Among 12 crystals that contain tellurium, one with a longitudinal speed of sound of 2.11 km/s, within 0.05 km/s, was sought. Candidates were calculated one after another with MACE-MPA-0, using MACE 0.3.16.

The following table lists the mean nearest-neighbour distance of every candidate, as obtained in earlier calculations.

| candidate | mean nearest-neighbour distance (Å) |
|---|---|
| Cd3Hg2Te5 (R3m) | 2.8766 |
| Zn2AlCuTe4 (I-42m) | 2.6427 |
| AlAgTe2 (R3m) | 2.6614 |
| PdPtTe4 (Pca2_1) | 2.7602 |
| OsTeSe (Pmn2_1) | 2.5335 |
| ZnCu2PbTe4 (Aem2) | 2.6509 |
| Sn4Te3S5 (R3m) | 2.7008 |
| Cs2TeSe2 (Cmc2_1) | 3.0534 |
| Ba2WTeO8 (I-4) | 1.9932 |
| MnCoTeSe (P3m1) | 2.5791 |
| Zn4Cd2TeSe2S3 (Cm) | 2.4606 |
| ZnCdHgTe3 (P3m1) | 2.7845 |

Earlier results for crystals that contain tellurium showed that those with a larger mean nearest-neighbour distance mostly had a lower longitudinal speed of sound, and this guided the choice of candidates.

The first candidate was ZnCdHgTe3, whose longitudinal speed of sound came out as 3.03 km/s. Too high. The search moved to a larger mean nearest-neighbour distance and chose Cs2TeSe2, at 3.0534 Å, which gave 2.10 km/s. As this crystal met the target of 2.11 km/s, it was taken as the result of the search.